**Finding the biaxial strain in the (0001) plane at which ZrSeS (P3m1) reaches a target minimum direct gap**

At which biaxial strain in the (0001) plane does the minimum direct gap of ZrSeS (P3m1) come to 2.03 eV, within 0.02 eV? This question is answered here with HSE06+D3(BJ) calculations in VASP. The crystal structures used here had already been relaxed with r2SCAN+D3(BJ) before these calculations were carried out. Only the settings 0, +1, +2 and +3 % were available for the runs.

The search begins at 0 %, where the result is 2.07 eV. Run one used an end setting and came out too high. That leaves settings on one side only. Next is +2 %, which gives 1.98 eV.

According to a straight line through the last two points, the target lies at about +0.9 %. The nearest setting that can be used is +1 %, which gives 2.06 eV. Neither +1 % nor +2 % meets the tolerance, although the target of 2.03 eV lies between their results and the two settings are neighbours. The closest result is 2.06 eV, from +1 %. Drawing a straight line between both results gives about +1.4 % for the target.